Calculations with SevenNet-l3i5 in SevenNet are used to find at which pressure the volume per atom of CeO2 (fluorite) comes to 13.457 Å³, within 0.020 Å³. Runs could be performed at 0, 2, 4 and 6 GPa and at no other settings.

To begin with, a run at 0 GPa gives 13.598 Å³. Here the value was too high, and pressure lowers the volume per atom. The next setting chosen on that basis was 2 GPa, giving 13.444 Å³.

Since this is within the tolerance of the target value, the search was complete after two runs. Between the runs, interpolation gives about 1.83 GPa as the point where 13.457 Å³ is reached exactly.